The task is to find, among 14 crystals of space group P4mm that contain ruthenium, one with a Drude plasma energy of 4.282 eV, within 0.100 eV. Candidates are calculated one by one with PBEsol in the unnamed plane-wave code. For each candidate, the Fermi velocity is known from earlier calculations. The table shows these values.

```
candidate  mean Fermi velocity (×10⁵ m/s)
NbCuPtRu                             3.48
TiIrRuGe                             2.64
NbAlNiRu                             3.44
AlCuIrRu                             2.75
NbAlPtRu                             3.93
TiAgRuW                              3.43
TaCuRhRu                             3.84
AlNiRuMo                             3.71
PtRhRu2                              4.91
NiRuSi2                              2.56
TiCuAgRu                             3.79
AlRhRuW                              5.31
TaAlRhRu                             4.42
Ti2CuRu                              2.72
```

Earlier results for crystals of space group P4mm that contain ruthenium show that a higher Fermi velocity mostly goes with a higher Drude plasma energy. This guides the choice among these candidates. The search begins with Ti2CuRu. The result is 4.078 eV. Too low. Next comes AlCuIrRu, whose Fermi velocity is higher at 2.75 ×10⁵ m/s. Its result is 4.333 eV. The result matches the target within the tolerance. The search ends with this crystal after two runs.